### On the dependence of the density of PbI2 (CdI2 type) on biaxial strain in the (0001) plane

For PbI2 (CdI2 type), we seek the biaxial strain in the (0001) plane that brings the density to 6.046 g/cm³, allowing a deviation of 0.008 g/cm³. The values come from GPAW 26.7.0 calculations with r2SCAN+D3(BJ). Calculations are available at -2.25, -1.5, -0.75 and 0 % and at no other settings.

A first calculation is made at 0 % and returns 5.943 g/cm³. It is known that stretching a crystal usually lowers its density. Given a value that is too low, the search turns to -0.75 %, where the result is 5.992 g/cm³. A straight line through the last two runs reaches the target at about -1.58 %. The nearest available setting is -1.5 %, which gives 6.041 g/cm³. Since this falls within the tolerance, the search is complete.